This search covers 9 films that contain tungsten. The target density of states near the Fermi level is 0.614 states/eV per atom, within 0.020 states/eV per atom. Candidates are calculated one after the other with PBEsol in VASP 6.6.1. Table: mean nearest-neighbour distance for each candidate, from earlier calculations.

| candidate | crystal structure | film | mean nearest-neighbour distance (Å) |
|---|---|---|---|
| ReWMo(110) | – | 9 Å, Re at the surface | 2.616 |
| Ti2TaWN2(110) | P4mm | 8.6 Å | 2.055 |
| TaWO4(110) | I4_1md | 4.9 Å | 1.922 |
| ZrWC2(11-20) | P-6m2 | 9.1 Å | 2.127 |
| HfWCN(11-20) | P3m1 | 7.4 Å | 2.099 |
| WSO(100) | Cmmm | 6.9 Å | 2.054 |
| W3Si5Ge(010) | Cm | 6.8 Å | 2.529 |
| TiW2(0001) | CdI2 type | 8.2 Å | 2.571 |
| TaWSi(010) | Ima2 | 9.0 Å | 2.534 |

Among films that contain tungsten, a larger mean nearest-neighbour distance mostly goes with a higher density of states near the Fermi level, according to earlier results. We use this to choose the next candidate.

Run 1 is for TiW2(0001). It gives 0.954 states/eV per atom.

Too high. So the next candidate has a smaller mean nearest-neighbour distance. This is ZrWC2(11-20), at 2.127 Å. Result: 0.617 states/eV per atom.

This crystal is the one sought. The search ends.